We want the pressure at which Ta2O5 (C2/m) has a volume per atom of 13.115 Å³, within 0.070 Å³. The calculations for this are done with PBEsol in VASP. Only the settings 0, 3, 6 and 12 GPa can be used for the runs, so we have to pick from this list.

We start at 12 GPa and get 12.764 Å³. So far the value is too low. Here some physics helps: pressure lowers the volume per atom. Following that, we try 3 GPa and get 13.232 Å³. The linear estimate from the last two runs is about 5.2 GPa. The closest setting we can use is 6 GPa, which gives 13.066 Å³. This falls within the tolerance, so the search is finished.

The table below lists every run described above, in the order in which it was made.

```
pressure (GPa)  volume per atom (Å³)
12                            12.764
3                             13.232
6                             13.066
```